**Share of Si replaced by Pb required for a given maximum zone-centre vibration frequency in SiGe (zinc blende)**

For SiGe (zinc blende), the share of Si replaced by Pb is varied until the maximum zone-centre vibration frequency comes to 306.68 cm⁻¹ within 10.00 cm⁻¹. Method: PBE, program: CP2K 2026.2. Runs are possible only at the following settings: 0, 25, 50, 75 and 100 %.

The search begins at 50 %, which gives 341.14 cm⁻¹. Above target. To learn the direction, 75 % is tried next: 303.73 cm⁻¹.

The value is within the tolerance, and the search was stopped here, after two runs. Interpolation between the runs puts the exact value of 306.68 cm⁻¹ at about 73.0 %.